Goal: the biaxial strain in the (001) plane at which the band gap of CeO2 (fluorite) reaches 1.804 eV, within 0.009 eV. Calculations use LDA in GPAW. Geometry relaxation was done separately, using r2SCAN. The choice is limited to 0, +0.75, +1.5 and +2.25 %. Runs at other settings are not possible.

The first run is at 0 %. It gives 1.857 eV. Run one was at an extreme setting. The value was above the target. Only one direction is left to search. +0.75 % was tried next. Result: 1.800 eV. This lies within the tolerance. The search ends.